Which strain along [100] under uniaxial stress brings the uniaxial stress of ZnCdO2 (P-4m2) to 0.6 GPa, within 0.1 GPa? Calculations with PBEsol, done in VASP 6.6.1, settle this. The available settings are -1.5, -0.75, +0.75 and +1.5 %. No other setting can be run.

The search starts at -0.75 %. The result is -0.6 GPa. The value so far is too low. Since more stretching needs more tensile stress, the next setting is +1.5 %. It gives 1.1 GPa. The last two runs define a straight line. It meets the target near +0.84 %. The closest setting is +0.75 %, which gives 0.6 GPa. The result is close enough to the target. No further run is needed.